The question is which pressure gives NaBi (P4/mmm) a maximum zone-centre phonon frequency without LO shift of 166.92 cm⁻¹, allowing 0.80 cm⁻¹. It is settled by PBEsol calculations in VASP. The data cover the settings 0, 0.5, 1 and 1.5 GPa and no others.

A first calculation at 0 GPa returns 162.48 cm⁻¹. Too low a value at the very first setting, which lies at one end of the range, leaves settings on one side only. Of these, 1 GPa is tried next and gives 172.83 cm⁻¹.

On a straight line through the previous two results the target falls at about 0.43 GPa. Running at 0.5 GPa, the nearest setting, gives 167.47 cm⁻¹. At 0.5 GPa, with 167.47 cm⁻¹, the target of 166.92 cm⁻¹ is met. The search took three runs.